The question here is at which biaxial strain in the (001) plane the isotopically pure lattice thermal conductivity at 300 K of CeO2 (fluorite) reaches 12.8 W/(m K), to within 0.3 W/(m K). We answer it with PET-OMat-S calculations in UPET 0.3.1. Only a fixed set of settings is available for the runs, namely -2.4, -1.6, -0.8 and 0 %.

Our first calculation is at 0 %. The result is 12.1 W/(m K). We started at the edge of the range of settings. That result was too low, which left only the settings on one side as candidates. Of these, −1.6 % came next, with a result of 15.3 W/(m K). The target lies between the results at −1.6 % and 0 %, so we next try −0.8 %, which lies between them. It gives 13.4 W/(m K). The target of 12.8 W/(m K) falls between the results of the neighbouring settings −0.8 % and 0 %. Because neither result is within the tolerance and there is nothing in between to try, the search ends here. The closest result, 13.4 W/(m K), comes from −0.8 %. A straight-line estimate between the two gives about −0.43 %.

To see the runs side by side, the table below gives each of them in the order it was carried out.

| strain (%) | lattice thermal conductivity at 300 K, single isotopes (W/(m K)) |
|---|---|
| 0 | 12.1 |
| −1.6 | 15.3 |
| −0.8 | 13.4 |